Which strain along [100] under uniaxial stress gives TiNbAl4CuRu (P-4m2) the volume per atom we want?

We want to know at which strain along [100] under uniaxial stress the volume per atom of TiNbAl4CuRu (P-4m2) comes to 15.327 Å³, allowing 0.010 Å³ either way. PBE calculations in VASP will tell us. The settings you can choose from are -1.5, 0, +1.5 and +3 %, and nothing in between can be run.

Our first run is at 0 %. The result is 15.229 Å³. At this point the result is too low, and stretching a crystal usually gives it more volume. The search therefore continues with +1.5 %, which yields 15.290 Å³.

From a straight line through the last two points, the target should lie near +2.4 %. The closest setting we can use is +3 %, and there the result is 15.358 Å³. Between +1.5 % and +3 % there is no other setting to try, and the target of 15.327 Å³ falls between their results. Neither result is within the tolerance. We report +3 % as the closest, with 15.358 Å³, and note that a straight line between the two results crosses 15.327 Å³ at about +2.3 %.